The question here is simple: which biaxial strain in the (110) plane gives CsBr (CsCl type) an in-plane stress of -0.4 GPa, to within 0.1 GPa? We answer it step by step with PBEsol calculations in VASP 6.6.1. Each calculation has to use one of the settings listed here: -2.4, -1.2, +1.2 and +2.4 %.

Our first calculation is at +1.2 %. The result is 0.3 GPa. With the value currently too high, we can use the fact that more stretching needs more tensile stress. This points us to -2.4 %, which gives -0.9 GPa. Using a linear estimate based on the last two runs, the target should lie at about -0.9 %. We try -1.2 %, the nearest available setting, which gives -0.4 GPa. This is near enough to -0.4 GPa, so we stop after three runs.